Picking a crystal by shear modulus among crystals that contain platinum

Which of 10 crystals that contain platinum has a shear modulus of 40.9 GPa, within 3.0 GPa? The shear modulus is calculated with PBEsol in VASP, one candidate at a time. From earlier calculations, the volume per atom is already known for each candidate:

| candidate | structure | volume per atom (Å³) |
|---|---|---|
| InPt5P | P4/mmm | 15.5 |
| PtSn3S8 | R-3m | 22.5 |
| SrGa2Pt3 | P6/mmm | 18.1 |
| ZnPt6Sn | Fm-3m | 15.3 |
| HfPtSi | Pnma | 15.7 |
| TaAg2Pt2 | Cm | 15.8 |
| Cs2PdPt2S4 | C2/m | 26.3 |
| Al5Ni4Pt | P4/mmm | 12.2 |
| Ta4NiPt | I422 | 16.3 |
| Nb2Al3Pt | P6_3/mmc | 15.4 |

For crystals that contain platinum, the volume per atom and the shear modulus mostly move in opposite directions in earlier results, with a larger volume per atom going with a lower shear modulus. The choice below follows this. The first candidate is Cs2PdPt2S4, with a shear modulus of 9.9 GPa. Too low. A smaller volume per atom is needed, so PtSn3S8 (22.5 Å³) is next, giving 28.4 GPa. With the value below the target, Ta4NiPt is chosen for its smaller volume per atom of 16.3 Å³. It yields 99.1 GPa. The result is too high, so the search moves to a larger volume per atom. For SrGa2Pt3, with 18.1 Å³, the value is 69.1 GPa. The search ends here with no crystal found. The results and the guiding rule indicate that reaching the target of 40.9 GPa would need a volume per atom between 18.1 Å³ and 22.5 Å³. None of the remaining candidates has a volume per atom in that interval. Closest was PtSn3S8, at 28.4 GPa.